**Chlorine-doped crystals with a prescribed substitution energy**

This entry seeks, among 11 chlorine-doped crystals, one with a substitution energy of 0.4 eV, within 0.1 eV. The substitution energy is calculated for one candidate at a time with PET-OMat-S+D3(BJ) in UPET 0.3.1.

Earlier calculations give the distance to the site's neighbours of each candidate, as listed below.

| candidate | crystal structure | defect | mean distance to neighbours (Å) |
|---|---|---|---|
| HfSnSeS3 | P3m1 | Cl-doped, cell of 24 atoms | 2.6519 |
| W2Mo2SeS7 | Cm | Cl-doped, cell of 24 atoms | 2.4701 |
| GaCuTeS | I2_12_12_1 | Cl-doped, cell of 32 atoms | 2.7533 |
| SrSe | rock salt | Cl-doped, cell of 32 atoms | 3.1639 |
| K3SbSe4 | R3c | Cl-doped, cell of 32 atoms | 3.1602 |
| WSe2 | P6_3/mmc | Cl-doped, cell of 24 atoms | 2.4829 |
| WMo3Se3S5 | Pm | Cl-doped, cell of 24 atoms | 2.4812 |
| BiSe | P-3m1 | Cl-doped, cell of 36 atoms | 2.9629 |
| Sn3Se5S | P3m1 | Cl-doped, cell of 36 atoms | 2.8122 |
| CdSe | zinc blende | Cl-doped, cell of 32 atoms | 2.8125 |
| Mo2SeS3 | P-3m1 | Cl-doped, cell of 36 atoms | 2.4739 |

Within chlorine-doped crystals, earlier results link a larger distance to the site's neighbours to a lower substitution energy in most cases, which guides the choice of candidates.

The search opens with Cl-doped BiSe, whose substitution energy comes out as -0.4 eV. The value is below the target. A candidate with a smaller distance to the site's neighbours, Cl-doped HfSnSeS3 at 2.6519 Å, gives -0.3 eV. Since the result falls short of the target, Cl-doped W2Mo2SeS7 follows, its distance to the site's neighbours being smaller at 2.4701 Å. The result is 0.6 eV. Linear estimate: a distance to the site's neighbours near 2.5105 Å. The closest remaining candidate is Cl-doped WSe2, at 2.4829 Å, with a result of 0.3 eV. Here the crystal that was looked for is found, and no further candidates are needed.